**The minimum direct gap as a search criterion across crystals that contain silicon**

Target: a minimum direct gap of 4.040 eV, within 0.200 eV. Candidates: 11 crystals that contain silicon. Method: rSCAN in VASP, one candidate per run. The crystal structures were relaxed with PBEsol beforehand. The mean atomic mass is known for every candidate. It is listed below.

| candidate | mean atomic mass (u) |
|---|---|
| Si3Sn (P-4m2) | 50.74 |
| SiGeO4 (F-43m) | 27.45 |
| Si3Ge3N8 (R-3m) | 29.59 |
| SiGeO4 (P6_3mc) | 27.45 |
| Si7GeC8 (R3m) | 22.83 |
| Si3N4 (Fd-3m) | 20.04 |
| SiTeO4 (Cmmm) | 36.61 |
| TiSi3O8 (P2/m) | 21.68 |
| SiGe15 (P3m1) | 69.85 |
| OsSi (P2_13) | 109.16 |
| Zr2SiGeO8 (Pmmm) | 34.26 |

This trend holds for crystals that contain silicon in earlier results: a higher mean atomic mass mostly means a smaller minimum direct gap. It guides the next choice.

For Si3Ge3N8, the first candidate, the minimum direct gap is 2.250 eV.

Since the value is too low, we try Si3N4. Its mean atomic mass of 20.04 u is lower. The result is 3.989 eV.

It meets the target within the tolerance. The search ends after two runs.